# Candidates for a given volume per atom among crystals of two elements

Among 11 crystals of two elements, a crystal with a volume per atom of 18.712 Å³, within 0.700 Å³, is sought. Candidates are calculated one after the other with rVV10 in VASP. Known values of the mean atomic mass are available for every candidate, as listed here.

| candidate | structure | mean atomic mass (u) |
|---|---|---|
| Se2C | CdI2 type | 56.65 |
| HC2 | P2_1/c | 8.34 |
| PdTe2 | CdI2 type | 120.54 |
| SnO | rock salt | 67.35 |
| Ge2Sn | I-4m2 | 87.99 |
| BN | R3m | 12.41 |
| BN | wurtzite | 12.41 |
| ZrS3 | P2_1/m | 46.85 |
| MgAg | CsCl type | 66.09 |
| NbO2 | Cm | 41.63 |
| InS | P6_3/mmc | 73.44 |

The selection is guided by a trend seen in earlier results for crystals of two elements: where the mean atomic mass is higher, the volume per atom is mostly larger as well.

1. A first calculation was made for BN (wurtzite), giving 6.029 Å³.
2. Since the result was too low, MgAg was chosen next for its higher mean atomic mass of 66.09 u. A value of 18.608 Å³ was obtained.

This is the crystal that was looked for, and no further candidates are examined. In total, two runs were required.